**ZrTi4Nb3N8 (R3m): determination of the pressure that yields a specified lattice parameter c**

For ZrTi4Nb3N8 (R3m), the pressure was sought at which the lattice parameter c equals 59.5259 Å to within 0.0600 Å, using the unnamed code with r2SCAN. Of all conceivable settings, runs are possible only at 0, 5, 10 and 20 GPa.

The search was started at 0 GPa, where a value of 60.6387 Å was obtained. Because pressure usually shortens the lattice parameters, a result that is too high indicates on which side the next setting lies. 5 GPa was therefore run, giving 60.3168 Å. Joining the last two results by a straight line puts the target at roughly 17.3 GPa. At 20 GPa, the nearest available setting, the result was 59.5136 Å. This is within the tolerance of the target, and the search was ended after three runs.